We want the mean nearest-neighbour distance of NbN (WC type) at 2.2171 Å, within 0.0010 Å, and need the strain along [0001] under uniaxial stress that gets us there. Method: WC, program: SIESTA. The available settings are limited to -1, 0, +1 and +2 %, and the answer must be sought among these.

The first run, at 0 %, gives 2.2245 Å. The value so far is too high. Since stretching a crystal usually moves its atoms apart, the next run uses -1 %, which gives 2.2176 Å. That is within the tolerance, so the search stops here after two runs.